This section looks for one among 8 crystals of space group P-6m2 that contain nitrogen with a Fermi velocity of 5.0 ×10⁵ m/s, within 0.1 ×10⁵ m/s. Candidates are calculated one at a time with PBEsol in the unnamed code.

For each candidate, the known mean atomic mass is listed below.

```
candidate,mean atomic mass (u)
TiTaN2,64.21
Ti2CN,30.44
NbMoN2,54.22
VWN2,65.70
TaWN2,98.20
ZrTaN2,75.05
HfTaN2,96.86
VRuN2,45.01
```

Earlier work on crystals of space group P-6m2 that contain nitrogen gives a rule. A higher mean atomic mass mostly means a higher Fermi velocity. The search follows this rule. VWN2 is the first candidate. Its Fermi velocity is 4.5 ×10⁵ m/s. The result is too low. The next candidate is ZrTaN2, with a higher mean atomic mass of 75.05 u. It gives 4.6 ×10⁵ m/s. This is too low. So the next candidate should have a higher mean atomic mass. It is HfTaN2, with a mean atomic mass of 96.86 u. It gives 5.0 ×10⁵ m/s. That matches the target. No further crystal needs to be checked.